Target: a density of 4.798 g/cm³ for ZnBeO2 (Pmn2_1), tolerance 0.010 g/cm³. Variable: biaxial strain in the (001) plane. Calculations: PBE in VASP. The accessible settings are limited to -3, -2, -1 and 0 %.

Run 1 at -1 %: 4.771 g/cm³. The current value is too low. Since stretching a crystal usually lowers its density, the next run uses -3 %. It gives 4.887 g/cm³. With the target between the results at -3 % and -1 %, the intermediate setting -2 % is run next and gives 4.828 g/cm³. The results for the adjacent settings -2 % and -1 % enclose 4.798 g/cm³, yet each lies outside the tolerance. The closest result belongs to -1 % and amounts to 4.771 g/cm³. Joining the two results by a straight line gives an estimate of about -1.5 % for the target.